### Tuning the volume per atom of Ba2TaRuO6 (P4/mmm) by biaxial strain in the (001) plane

For Ba2TaRuO6 (P4/mmm), we look for the biaxial strain in the (001) plane that gives a volume per atom of 13.691 Å³ within 0.040 Å³. The volume per atom is calculated with PBEsol, using VASP. Only the following settings can be used in a run: 0, +1.2, +2.4 and +3.6 %.

At 0 %, the first run gives 13.226 Å³. The next run uses +2.4 % and gives 13.714 Å³. This choice follows from two facts: the value so far is too low, and stretching a crystal usually gives it more volume. The value is close enough to the target of 13.691 Å³, so no further run is needed.